We used LAMMPS 22 Jul 2025 with rigid-ion Morse to work out which pressure gave Mg2SiO4 (I4/mmm) a lattice parameter c of 10.75 Å, allowing 0.01 Å either way. Only the settings 0, 2.5, 5 and 10 GPa are admissible for the calculations.

At 2.5 GPa, the starting point, the calculation gave 10.86 Å. At this point the value was too high. We knew that pressure usually shortens the lattice parameters, so we moved to 5 GPa, which gave 10.82 Å. A straight line through the last two runs reached the target at about 9.4 GPa. The nearest setting available was 10 GPa, and it gave 10.75 Å. This was close enough to 10.75 Å, so no further runs were needed.